Calculations with HSE06@PBE in GPAW are used to answer one question: at which share of Se replaced by S does Bi2Te2Se (single layer) reach a band gap of 1.53 eV, within 0.01 eV? These results rest on structures relaxed with PBEsol, which is another method than the one used here. The available settings are limited to 0, 33.3, 66.7 and 100 %. Other settings cannot be computed.

The search begins at 33.3 %, and this run gives 1.41 eV. Too low. Since one run gives no direction, the next run is at 100 %, and it yields 1.53 eV. That is close enough to 1.53 eV, and we can stop here.